## Identifying a crystal among crystals of two elements with a required density

Among 14 crystals of two elements, a crystal with a density of 2.763 g/cm³, within 0.500 g/cm³, is sought. The candidates are calculated individually with r2SCAN in the unnamed plane-wave code.

For all candidates, the mean atomic mass is available in advance, as follows.

```
candidate     structure  mean atomic mass (u)
ZnO            P4_2/mnm                  40.7
BaSn2         CdI2 type                 124.9
TaW3               R-3m                 183.1
Ag2Te      antifluorite                 114.4
InAu5               R32                 183.3
Ag3Pt        Cu3Au type                 129.7
CaSi2         CdI2 type                  32.1
In3Sn              Cmmm                 115.8
W2Mo              P-3m1                 154.5
Si3Sb4           P6_3/m                  81.6
Ni3Se4             C2/m                  70.3
SrSi2            P4_132                  47.9
Al4Ag              I4/m                  43.2
YMg               P-6m2                  56.6
```

The selection is guided by a trend seen in earlier results for crystals of two elements: those with a higher mean atomic mass tend to have a higher density.

For the first candidate, YMg, the density comes out as 3.276 g/cm³. The value lies above the target. Moving to a lower mean atomic mass, the next choice is SrSi2 (mean atomic mass: 47.9 u), with the result 3.416 g/cm³. The value for SrSi2 runs counter to the rule of thumb, moving away from the target. Mean atomic mass is therefore not the sole guide, and further candidates are considered. Since the value exceeds the target, the next candidate has a lower mean atomic mass. This is ZnO (40.7 u), which yields 5.474 g/cm³. For ZnO, the result departs from the target despite the trend, which indicates that factors other than mean atomic mass play a part. The search goes on. Being too high, the last result points to a lower mean atomic mass. CaSi2, with 32.1 u, is calculated next and gives 2.486 g/cm³. With this result inside the tolerance, the crystal is identified and the search stops.